## Searching films with (010) faces that contain sulfur for a chosen density of states near the Fermi level

Which of 8 films with (010) faces that contain sulfur has a density of states near the Fermi level of 0.60 states/eV per atom, within 0.01 states/eV per atom? We calculate the density of states near the Fermi level with PBE in VASP 6.6.1, one candidate at a time. We already know the mean nearest-neighbour distance of each candidate from previous calculations. The values are as follows.

```
candidate,crystal structure,film,mean nearest-neighbour distance (Å)
Hf3W3S2O10(010),–,"10 Å, S at the surface",2.06
Nb3W3S2O10(010),–,"11 Å, S at the surface",2.03
Ta2S2O3(010),–,"13 Å, S at the surface",2.06
Nb2CS(010),Imm2,9.5 Å,2.28
CuAgS2(010),P2_1/c,4.7 Å,2.30
ZnCuS2(010),Pmc2_1,13.0 Å,2.27
Co3Te4S2(010),–,"9 Å, S at the surface",2.40
TeS(010),–,"9 Å, S at the surface",2.52
```

Earlier results on films with (010) faces that contain sulfur point to a trend: where the mean nearest-neighbour distance is larger, the density of states near the Fermi level is mostly higher. This trend guides the choice.

Our first choice, ZnCuS2(010), yields 0.73 states/eV per atom. Too high. A smaller mean nearest-neighbour distance should help, so we try Hf3W3S2O10(010) (2.06 Å) and get 0.60 states/eV per atom. So this is the crystal we want. The search takes two runs in total.